We screen 9 crystals of space group P-6m2 that contain arsenic for a density of 6.029 g/cm³, within 0.100 g/cm³, calculating one candidate after another with r2SCAN+rVV10 in VASP. Each candidate's mean atomic mass is already available, as listed below.

| candidate | mean atomic mass (u) |
|---|---|
| ScIn2Bi2As | 127.91 |
| LuIn2Bi2As | 149.58 |
| Al2B2AsN3 | 24.07 |
| AlBAs2 | 46.91 |
| B3AsN2 | 22.56 |
| ScPbAsBr2 | 97.38 |
| BAs | 42.87 |
| GaBAs2 | 57.59 |
| CaZnGeAs2 | 65.59 |

The choice is guided by earlier results for crystals of space group P-6m2 that contain arsenic: where the mean atomic mass is higher, the density is mostly higher as well. First, ScPbAsBr2 is calculated: 4.225 g/cm³. This is too low, so a crystal with a higher mean atomic mass is next: LuIn2Bi2As, at 149.58 u. It gives 6.827 g/cm³. A linear estimate from the last two results gives a mean atomic mass of about 133.57 u. The closest remaining candidate, ScIn2Bi2As at 127.91 u, yields 6.052 g/cm³. With the target of 6.029 g/cm³ met within tolerance, this crystal ends the search. In total, three runs were made.